The question here concerns YGa2InO6 (P-3m1): what biaxial strain in the (0001) plane brings its volume per atom to 11.70 Å³, give or take 0.04 Å³? Calculations with PBEsol, carried out in VASP, provide the answer. The settings available for the runs are limited to -3, -1.5, 0, +1.5 and +3 %.

The first run, at 0 %, gives 11.93 Å³.

The result up to this point is too high. It is known that stretching a crystal usually gives it more volume, so the setting has to be shifted accordingly, and with -1.5 % the calculation gives 11.77 Å³.

The direction was correct but the step not large enough, so we continue to -3 %, which gives 11.59 Å³.

In the end, no setting qualifies. The target of 11.70 Å³ falls between the results for the adjacent settings -3 % and -1.5 %, and both lie outside the tolerance. The closest result belongs to -1.5 %, namely 11.77 Å³, and linear interpolation between the two indicates that the target would be met at about -2.1 %.

The runs described above are gathered in the table that follows, arranged in the order in which they were performed.

```
strain (%),volume per atom (Å³)
0,11.93
-1.5,11.77
-3,11.59
```